Control of the minimum direct gap of W2MoS6 (single layer) through the strain along the line at right angles to a shortest lattice vector under uniaxial stress

Calculations with Quantum ESPRESSO 7.5 at the PBEsol level were used to find the strain along the line at right angles to a shortest lattice vector under uniaxial stress for which the minimum direct gap of W2MoS6 (single layer) lies within 0.007 eV of 1.843 eV. I could run the calculations only at the following settings: 0, +0.8, +1.6 and +2.4 %.

The starting point was 0 %, where the value came out as 1.860 eV. Since the first result, taken at the outermost setting, was too high, only one direction was left to explore. The next run used +1.6 % and returned 1.784 eV. Because the target lies between the results for 0 % and +1.6 %, the next setting was +0.8 %, giving 1.823 eV. The search ended without a match. The target of 1.843 eV falls between the results for the neighbouring settings 0 % and +0.8 %, but both lie outside the tolerance. I report 0 % as the closest, at 1.860 eV, and linear interpolation places the target near +0.37 %.